Which of the crystals of three elements has the wanted maximum zone-centre phonon frequency without LO shift

We look for a crystal with a maximum zone-centre phonon frequency without LO shift of 790.3 cm⁻¹, allowing 20.0 cm⁻¹, among 9 crystals of three elements. One candidate at a time is calculated with MACE-MPA-0 in MACE 0.3.16.

Earlier calculations give the volume per atom for every candidate, as listed below.

```
candidate,structure,volume per atom (Å³)
Fe3CoB4,Imm2,7.8
Mn3FeTe4,C2/m,22.5
NdAgO2,I4_1/amd,16.2
HfTiSi4,F222,15.2
ScTi3C4,Cmmm,10.8
HfTaSi,Pnma,17.4
HfGeO4,P-42_1m,11.1
NaBiO2,P2_1/m,19.8
Al2SbP,P3m1,24.9
```

Within crystals of three elements, the maximum zone-centre phonon frequency without LO shift has mostly been lower where the volume per atom is larger, according to earlier results. This rule, limited to crystals of three elements, steers the choice of candidates.

The first candidate is ScTi3C4, with a maximum zone-centre phonon frequency without LO shift of 703.5 cm⁻¹.

That is too low, so the next candidate has a smaller volume per atom: Fe3CoB4, with 7.8 Å³. It gives 771.6 cm⁻¹.

This is close enough to 790.3 cm⁻¹, so this crystal is the answer to the search.